At what share of Cl replaced by Br does the mean nearest-neighbour distance of AgCl (rock salt) reach 2.932 Å, within 0.007 Å? To be settled by GFN1-xTB calculations in tblite. The available settings are 0, 25, 50, 75 and 100 %. No runs are possible between or beyond them.

Run 1, at 25 %, gives 2.828 Å. Too low so far, and one run does not show which way to move. Second run at 50 %: 2.849 Å. The change was in the right direction but too small. Continued to 75 %, which gives 2.899 Å. From a linear estimate the target lies at about 92 %. The run at 100 %, as near as is available, gives 2.929 Å. This is close enough to 2.932 Å, so the search ends here, after four runs.